**Tuning the mean nearest-neighbour distance of AlGaO3 (R3m) through the biaxial strain in the (0001) plane**

To find the biaxial strain in the (0001) plane at which AlGaO3 (R3m) attains a mean nearest-neighbour distance of 1.8598 Å, within 0.0010 Å, we performed a series of PET-OMat-S+D3(BJ) calculations with UPET 0.3.1. Since runs are possible only at -1, -0.5, 0, +0.5 and +1 %, the answer is restricted to these values.

Starting at 0 %, we obtain 1.8540 Å. It is known that stretching a crystal usually moves its atoms apart. As the current result was too low, this pointed to +1 % as the next setting, and the run there gave 1.8649 Å. The straight line defined by the last two results crosses the target at approximately +0.53 %, so the next run was made at +0.5 %, the nearest available setting. It yields 1.8597 Å. This value lies within the tolerance, so the search was complete after three runs.